Problem: for Zr3HfO8 (P-4m2), which biaxial strain in the (100) plane brings the mean nearest-neighbour distance to 2.064 Å within 0.001 Å? Each trial is a PET-OMat-S calculation in UPET. Runs are possible only at 0, +0.75, +1.5 and +2.25 %.

At 0 %, the first run gives 2.074 Å.

Since the first run sat at the end of the range and came out too high, the search can move in one direction only. Step: +1.5 %, giving 2.067 Å.

Drawing a straight line through the last two points puts the target near +2.14 %. We run the nearest setting, +2.25 %, and get 2.064 Å.

The result meets the target 2.064 Å within the tolerance, so no further run is needed.